To find the pressure at which BaNiTeS (Pmm2) has a lattice parameter c of 9.157 Å (within 0.020 Å), I ran a series of PBEsol calculations with VASP. We can run the calculation at 0, 1, 2 and 4 GPa and at no other setting.

Starting at 0 GPa, the calculation yields 9.339 Å. The value so far is too high, and since pressure usually shortens the lattice parameters, the next setting to try is 1 GPa, which gives 9.258 Å.

Drawing a straight line through the two most recent points puts the target near 2.2 GPa, so the next run is at 2 GPa, the closest setting available, and it yields 9.196 Å. The last step went the right way but not far enough, so the next run is further on at 4 GPa, giving 9.097 Å. The search ends without a match. Between 2 GPa and 4 GPa, two adjacent settings, the result passes through 9.157 Å, but neither falls within the tolerance. The nearer of the two is 2 GPa, giving 9.196 Å, and a linear estimate places the target near 2.8 GPa.